## Finding the biaxial strain in the (100) plane at which MgZnCl4 (C2/m) has a desired band gap

The aim was to find the biaxial strain in the (100) plane at which MgZnCl4 (C2/m) attained a band gap of 4.188 eV within 0.010 eV. Calculations were performed with LDA in VASP. The geometries were taken from an earlier relaxation with PBE+D3(BJ). Only the settings -1.6, -0.8, 0, +0.8 and +1.6 % were available for the calculations.

A first calculation was performed at -0.8 % and yielded 4.144 eV. The first value was too low. To find the direction of change, a run at +0.8 % was added, yielding 4.053 eV.

A straight line through the last two runs reached the target at about -1.57 %. The nearest available setting, -1.6 %, gave 4.184 eV. This value fell within the tolerance, so the search was concluded after three runs.